# Which of the crystals of space group R-3 has the minimum direct gap I am after

I am searching 14 crystals of space group R-3 for a minimum direct gap of 1.26 eV, within 0.20 eV, calculating one candidate at a time with LDA in GPAW. Before these runs, the structures were relaxed with r2SCAN.

The table below gives the mean atomic mass of each candidate, which I already had.

| candidate | mean atomic mass (u) |
|---|---|
| KAuC2N2 | 48.02 |
| CsAuC2N2 | 63.65 |
| Na2MgC2O6 | 17.30 |
| Al6MoO12 | 23.68 |
| VAgO3 | 41.36 |
| MgAg2C2O6 | 32.73 |
| TiZnF6 | 28.40 |
| Ag2WSnO6 | 61.43 |
| Li2MgC2O6 | 14.38 |
| NaNbO3 | 32.78 |
| TiZnCl6 | 40.74 |
| RbAsF6 | 34.30 |
| TiZnBr6 | 74.08 |
| CdTiO3 | 41.65 |

From what I have seen before for crystals of space group R-3, the minimum direct gap tends to fall as the mean atomic mass rises. I pick candidates on that basis.

Candidate 1 is NaNbO3. Result: 4.08 eV. The result is above the target, so I picked CsAuC2N2, with a higher mean atomic mass of 63.65 u. Result: 3.28 eV. Too high. I moved to TiZnBr6, whose mean atomic mass is higher (74.08 u), and got 1.24 eV. This is within tolerance, so the search ends here after three runs.